## Finding the biaxial strain in the (001) plane that gives InCuGeS4 (I-4) a chosen volume per atom

We ask at which biaxial strain in the (001) plane the volume per atom of InCuGeS4 (I-4) reaches 23.20 Å³ within 0.03 Å³, and answer this with CHGNet 0.3.0 calculations in the chgnet package. We compute this quantity only at -2.4, -1.2, 0, +1.2 and +2.4 %.

We start at 0 % and obtain 22.95 Å³. Because stretching a crystal usually gives it more volume and the present value is too low, we choose +2.4 % as the next setting. It gives 23.19 Å³. This result lies within the tolerance, and the search ends.